## Which pressure gives Ta2WMoN4 (P3m1) the desired volume per atom

The goal is a volume per atom of 9.997 Å³ for Ta2WMoN4 (P3m1), within 0.010 Å³. We vary the pressure and calculate with LDA in SIESTA. Calculations are available only at 0, 2, 4 and 8 GPa.

A first run at 0 GPa yields 10.097 Å³. The current result is too high. It is known that pressure lowers the volume per atom. The search therefore moves to 4 GPa, which gives 9.998 Å³. The tolerance is met, and the search ends here.